We determine the uniaxial strain along x at which the energy above the undeformed crystal of ZnSiP2 (chalcopyrite) reaches 2.0 meV/atom to within 0.3 meV/atom, using PBE calculations in the unnamed plane-wave code. The settings considered here are limited to +0.75, +1.5, +2.25 and +3 %.

A first run is performed at +0.75 % and gives 0.5 meV/atom.

The result to date is too low. It is established that the energy rises as the crystal is deformed further, so the search continues with +1.5 %, for which a value of 1.8 meV/atom is obtained.

This value meets the target within the tolerance, and no further calculations are required.